The question is this. At which biaxial strain in the (100) plane does the volume per atom of InPt5As (P4/mmm) reach 17.17 Å³, within 0.02 Å³? Calculations with PBE in VASP will answer it. Runs are possible at 0, +1, +2 and +3 %, and at no other setting.

We begin at +1 %. The result is 16.95 Å³.
The current value is too low. We recall that stretching a crystal usually gives it more volume. This points to +2 % as the next setting, and the calculation gives 17.07 Å³.
A linear estimate from the last two results points to about +2.8 %. We take the closest setting, +3 %, and obtain 17.16 Å³.
That value falls within the tolerance, and the search stops here.